For MoS2 (single layer), the question is at which biaxial strain in its plane the electron affinity reaches 4.42 eV, within 0.06 eV. Calculations with HSE06 in Quantum ESPRESSO answer it one run at a time. The crystal structures used here had been relaxed beforehand with a different method, LDA. It helps to keep in mind that the calculations cover just 0, +1.5, +3 and +4.5 %, and nothing beyond these settings.

Starting at +4.5 %, the calculation returns 4.80 eV. The first run already used a setting at one end of the available range, and its result came out too high. That leaves only settings on one side to try, so the next run uses +1.5 %. It gives 4.26 eV.

A straight line through the last two runs reaches the target at about +2.4 %. The nearest available setting is +3 %, which gives 4.54 eV. Here the search comes up empty. The results for +1.5 % and +3 % lie on either side of 4.42 eV, and there is no setting between them to try. Neither is within the tolerance, though +3 % is the closer one, with 4.54 eV. Joining the two results with a straight line gives an estimate of about +2.4 %.

For reference, all the runs mentioned so far are collected here in the order they were made.

| strain (%) | electron affinity (eV) |
|---|---|
| 4.5 | 4.80 |
| 1.5 | 4.26 |
| 3 | 4.54 |